The task is to find, among 13 crystals that contain aluminium, a crystal with a minimum direct gap of 2.545 eV within 0.200 eV. We use revPBE in GPAW and treat the candidates one by one. Before these calculations, we relax the crystal structures with PBEsol.

Before any calculation, we have the mean atomic mass of every candidate, as follows.

| candidate | structure | mean atomic mass (u) |
|---|---|---|
| Al3AsP2 | P3m1 | 36.3 |
| AlIn3N4 | Pm | 53.4 |
| V2AlGaSe8 | C2 | 69.2 |
| AlCdSbS4 | I-4 | 55.6 |
| AlGa2AsP2 | P3m1 | 50.5 |
| AlGa2Sb2As | P3m1 | 80.8 |
| Li3Al2GaO6 | C2/m | 20.0 |
| AlInCu2S4 | I-4 | 49.6 |
| ScAlN2 | P-4m2 | 25.0 |
| LuYAl2O6 | P-3m1 | 41.4 |
| Al2GaIn3N6 | Cm | 46.0 |
| TaNbAl2S8 | C2 | 48.7 |
| YAl2InO6 | R32 | 35.4 |

The choice of the next candidate follows a trend seen in earlier results for crystals that contain aluminium: a higher mean atomic mass mostly comes with a smaller minimum direct gap.

1. The first candidate is AlCdSbS4, and its minimum direct gap comes out as 1.552 eV.
2. Too low a value calls for a lower mean atomic mass. With 46.0 u, Al2GaIn3N6 fits, and its calculation yields 0.831 eV.
3. The result for Al2GaIn3N6 moves away from the target, against the rule of thumb, so the mean atomic mass is not all that counts. We continue the search. We are below the target and move to ScAlN2, whose mean atomic mass of 25.0 u is lower. This gives 2.963 eV.
4. A linear estimate from the last two results places the target near a mean atomic mass of 29.1 u. We take YAl2InO6, the closest of those left at 35.4 u, and obtain 2.434 eV.

This is the crystal the search looks for, and the search ends after four runs.